### Finding a suitable electron affinity among films that contain selenium

This page records a search among 16 films that contain selenium for an electron affinity of 3.79 eV (tolerance 0.05 eV). Each candidate was calculated individually with PBE as implemented in SIESTA 5.4.2. The geometries were taken from an earlier relaxation performed with PBEsol.

The table below gives, for each candidate, the band gap obtained in earlier calculations.

```
candidate	crystal structure	film	band gap (eV)
Ag8SeO3(111)	–	11 Å, Se at the surface	0.7
Cd3HgTe3Se(11-20)	R3m	9.1 Å	1.4
MgHgTeSe(11-20)	R3m	4.4 Å	2.2
Zn3Hg2SeS4(11-20)	R3m	4.0 Å	2.5
Na2Li2TeSe(11-20)	R3m	11.8 Å	2.4
Zn4CdSe5(100)	I-4m2	8.1 Å	2.0
GeSb2Te2Se2(0001)	R-3m	13.0 Å	0.5
Pb2SeS(11-20)	R-3m	4.2 Å	1.7
HgPb3Te3Se(010)	Amm2	6.1 Å	0.6
CdCu2GeSe4(100)	I-42m	5.7 Å	0.8
Pb4Se3S(110)	P4/mmm	15.1 Å	0.7
Pb6SeS5(010)	C2/m	12.6 Å	1.0
LiAsSe2(010)	Cc	10.8 Å	0.8
Bi2SeO2(101)	I4/mmm	7.4 Å	1.7
HgCdSe2(11-20)	P3m1	8.7 Å	1.4
ZnSe2(110)	Pa-3	4.4 Å	1.0
```

The selection is guided by earlier results for films that contain selenium: in these, a larger band gap mostly goes with a smaller electron affinity.

A first calculation on Bi2SeO2(101) yields 2.93 eV.

As the result falls short of the target, the search moves to a smaller band gap. The next candidate, CdCu2GeSe4(100) (0.8 eV), yields 4.25 eV.

The next candidate is Cd3HgTe3Se(11-20), selected for its larger band gap of 1.4 eV, since the previous value was too high. Its result is 3.78 eV.

Since the value is within the tolerance, this crystal is identified as the one sought, and no further candidates need to be examined.